Calculations with r2SCAN in VASP are used to identify which of 14 crystals that contain selenium has a density of 4.92 g/cm³, to within 0.07 g/cm³. They are done one candidate at a time. The table below lists the candidates together with their mean atomic mass, which is already known.

| candidate | structure | mean atomic mass (u) |
|---|---|---|
| Mg2HgPbSe4 | P3m1 | 97 |
| Zn5Te4Se | Imm2 | 92 |
| HgPbSeS | P4/mmm | 130 |
| Zn3PbTe2Se2 | Pm | 102 |
| Al2GaInTe3Se | Immm | 88 |
| Sr2CaSe3 | P-3m1 | 75 |
| Zn4TeSe2S | Pm | 72 |
| Sc2AgAsSe2 | I-4m2 | 72 |
| Ge5Te2Se3 | R-3m | 86 |
| CsNa2CuSe2 | P4mm | 67 |
| MgCd2Se2S | P2_1 | 73 |
| MgCd2TeSe2 | Cmc2_1 | 89 |
| Mg2ZnCdSe2S2 | C2/m | 56 |
| Cu2Se | Pn-3m | 69 |

Earlier results for crystals that contain selenium show that those with a higher mean atomic mass mostly have a higher density. This guides the choice of the next candidate.

We begin with HgPbSeS, which gives 8.59 g/cm³.

Too high. We move to a lower mean atomic mass and take Zn4TeSe2S, whose mean atomic mass is 72 u. The result is 5.16 g/cm³.

The result exceeds the target. The next candidate therefore has a lower mean atomic mass: Cu2Se (69 u), which gives 4.92 g/cm³.

Since this is within the tolerance, this crystal is the one that was looked for.